For VPtTe4 (P2/m), the aim is a density of states near the Fermi level of 0.543 states/eV per atom, within 0.004 states/eV per atom. The biaxial strain in the (001) plane is varied, and each setting is calculated with PBE+D3(BJ) in GPAW 26.7.0. No settings other than -2, -1, 0, +1 and +2 % can be run.

The first setting tried is 0 %. It gives 0.581 states/eV per atom. The result lies above the target. A single run gives no direction, so the next run is at −2 %. This yields 0.534 states/eV per atom. The target lies between the results at −2 % and 0 %. The next run is therefore at −1 %, between the two. It gives 0.554 states/eV per atom. The settings −2 % and −1 % are neighbours, and their results enclose the target of 0.543 states/eV per atom. Both fall outside the tolerance. Of the two, −2 % is closer, with 0.534 states/eV per atom. The target would be reached at about −1.6 % on a straight line between them.

The table below lists all runs described above. They appear in the order in which they were made.

```
strain (%),DOS within 0.2 eV of the Fermi level (states/eV per atom)
0,0.581
-2,0.534
-1,0.554
```